## Locating a chosen effective electron mass within crystals that contain scandium

Which of 10 crystals that contain scandium has an effective electron mass of 0.50 mₑ, within 0.05 mₑ? To answer this, I calculated the effective electron mass of one candidate after another with PBEsol in Quantum ESPRESSO 7.5.

Each candidate's minimum direct gap was already available from earlier calculations. I list them here.

| candidate | minimum direct gap (eV) |
|---|---|
| YSc2InN4 (Pmm2) | 0.7 |
| Ba3Sc2O5F2 (I4/mmm) | 4.2 |
| Sc5InN6 (P2/m) | 0.5 |
| La2ScInO6 (P4/mmm) | 2.3 |
| Sc2AlGa3N6 (P31m) | 2.5 |
| Sc2SO2 (P6_3/mmc) | 2.7 |
| ScAl3N4 (Pm-3m) | 2.0 |
| Sc2InBiO6 (Cm) | 2.8 |
| ScAl2GaO6 (P-3m1) | 3.4 |
| La2YScO6 (P2_1/c) | 4.3 |

In earlier results for crystals that contain scandium, the ones whose minimum direct gap is larger mostly have an effective electron mass that is larger. This trend, which I apply only within crystals that contain scandium, guided the choice.

1. The effective electron mass of Sc2SO2, the first candidate, is 0.78 mₑ.
2. Since the result exceeds the target, the next candidate has a smaller minimum direct gap. I took ScAl3N4 (2.0 eV) and obtained 0.38 mₑ.
3. From a linear estimate based on the last two results, the target corresponds to a minimum direct gap near 2.2 eV. The closest remaining candidate is La2ScInO6, with 2.3 eV. Its result is 0.67 mₑ.

Based on the results so far and the rule that guided the search, the crystal I was looking for should have a minimum direct gap between 2.0 eV and 2.3 eV. None of the candidates I had not yet tried falls in that range, so I ended the search after three runs. The closest result was that of ScAl3N4, with 0.38 mₑ.